**Setting the mean nearest-neighbour distance of TaWN2 (Pmm2): a search over biaxial strain in the (010) plane**

The question is which biaxial strain in the (010) plane brings the mean nearest-neighbour distance of TaWN2 (Pmm2) to 2.192 Å, within 0.001 Å. Calculations with PBEsol in SIESTA answer it. Runs are available only at -0.5, 0, +0.5 and +1 %.

The first run, at 0 %, gives 2.199 Å.

The last result was too high. Given that stretching a crystal usually moves its atoms apart, −0.5 % is chosen next. It yields 2.192 Å.

The result lies within tolerance. Total: two runs.